This search covers 10 crystals of three elements. The target is a band gap of 3.62 eV, within 0.05 eV. WC calculations in FLEUR are run for one candidate at a time. Structural relaxation was done separately, using PBEsol. The table below lists the mean atomic mass of each candidate, which is already known.

```
candidate	mean atomic mass (u)
NaCuS (P4/nmm)	40
ZrNiGe (half-Heusler)	74
LiNbO3 (C2/m)	30
NbV3O8 (C2/m)	31
AlNiCu (half-Heusler)	50
MnGa2O4 (spinel)	37
ZrSi3O8 (P2/m)	25
Sc3PbB (Pm-3m)	71
TaNbGa6 (C2/m)	87
Li2InAu (F-43m)	81
```

Earlier results indicate a rule for crystals of three elements. Those with a higher mean atomic mass mostly show a smaller band gap. The search relies on this rule. We start with NaCuS. The calculation gives 0.34 eV. The result falls short of the target. So we choose LiNbO3, whose mean atomic mass is lower at 30 u. Its result is 3.64 eV. LiNbO3 gives 3.64 eV, which meets the target. Two runs were made in all.